A crystal with a chosen band gap among crystals that contain boron

Target: a band gap of 6.931 eV, within 0.300 eV. The candidates are 10 crystals that contain boron. Their band gap is calculated one by one with G0W0@PBE in VASP 6.6.1. The geometries were not relaxed in these runs. They had been relaxed with PBE before.

Known values of the mean atomic mass for the candidates are these.

| candidate | structure | mean atomic mass (u) |
|---|---|---|
| BAs | wurtzite | 42.87 |
| InBN2 | P-4m2 | 38.41 |
| BP | wurtzite | 20.89 |
| RbBe2BO3F2 | R32 | 22.26 |
| BN | wurtzite | 12.41 |
| GaBO3 | R-3c | 25.71 |
| BSb | wurtzite | 66.28 |
| ScBN2 | R3m | 20.95 |
| AlIn2BN4 | Cm | 40.43 |
| BPO4 | I-4 | 17.63 |

Earlier results cover crystals that contain boron. In them, a smaller band gap usually accompanies a higher mean atomic mass. That trend guides which candidate comes next.

The opening candidate is InBN2, with a result of 1.428 eV. The result is below the target. So a crystal with a lower mean atomic mass comes next: BN, at 12.41 u. It yields 6.747 eV. This is the crystal sought. The search is complete.